This memo tracks a search: for BN (Fmm2), what biaxial strain in the (010) plane brings the mean nearest-neighbour distance to 1.4173 Å within 0.0030 Å? Each run uses LDA in ABINIT 10.8.3. The choice is restricted to the settings we can actually run, which are -3.6, -2.4, -1.2 and 0 %.

At 0 %, the first result is 1.4366 Å.

So far the result is too high. We know that stretching a crystal usually moves its atoms apart, so that points to −1.2 % as the next setting. It gives 1.4193 Å.

That result is within the tolerance, which wraps up the search after two runs.